Let's find the shear strain between [110] and [001] at which the mean nearest-neighbour distance of Pt (fcc) hits 2.7472 Å, within 0.0020 Å. We use the unnamed code with PBEsol for each run. Keep in mind that runs are possible only at 0, +1.2, +2.4 and +3.6 %, and at no other setting.

The first run is at 0 %, and it gives 2.7704 Å. Starting at the edge of the available settings gave a value above what we want. Nothing lies past that edge, so the search can only continue inward, with +2.4 %. That run gives 2.7470 Å. That is within the tolerance of the target, so the search ends here.